**Searching crystals that contain niobium for a target density of states near the Fermi level**

Among 14 crystals that contain niobium, we seek one with a density of states near the Fermi level of 0.45 states/eV per atom, allowing a deviation of 0.03 states/eV per atom. Each candidate is calculated separately with PBEsol+SOC, using VASP 6.6.1. The crystal structures used here had already been relaxed with r2SCAN before these calculations were run. Each candidate's mean atomic mass was already known, and these values are collected below.

| candidate | structure | mean atomic mass (u) |
|---|---|---|
| NbAlCuRh | P4mm | 72 |
| NbAlRhW | P4mm | 102 |
| NbAl6Mo | P4/mmm | 44 |
| NbMo | Imm2 | 94 |
| HfNbSiGe | P2_1/m | 93 |
| HfTi2NbN4 | P4/mmm | 53 |
| NbPt | CsCl type | 144 |
| NbCu6Mo | P4/mmm | 71 |
| NbW4Mo | C2/m | 154 |
| TiNbC2 | P4/mmm | 41 |
| NbPtMo2 | P4/mmm | 120 |
| Nb3Cu4 | I4/mmm | 76 |
| HfNbC2 | P4/mmm | 74 |
| ZrNbC2 | P4/mmm | 52 |

Earlier results for crystals that contain niobium show that those with a higher mean atomic mass mostly have a higher density of states near the Fermi level, and this guided the choice of candidates.

The first candidate is HfNbC2, which gives 0.31 states/eV per atom.

To bring the value up, the search turns to HfNbSiGe, which has a higher mean atomic mass of 93 u. Its result is 0.43 states/eV per atom.

This crystal is the one that was looked for, and the search stopped here.